To find the strain along [100] under uniaxial stress that brings the volume per atom of Al6Sb5As (Pm) to 28.38 Å³ (within 0.04 Å³), I ran a series of PBEsol calculations in VASP. For this I'm restricted to runs at -3, -1.5, 0, +1.5 and +3 %.

At 0 % the first calculation gives 28.19 Å³. The current value is too low. I went to +1.5 % because stretching a crystal usually gives it more volume, and that run returned 28.39 Å³.

Since this is within the tolerance, I ended the search here. For exactly 28.38 Å³, interpolation between the runs gives about +1.42 %.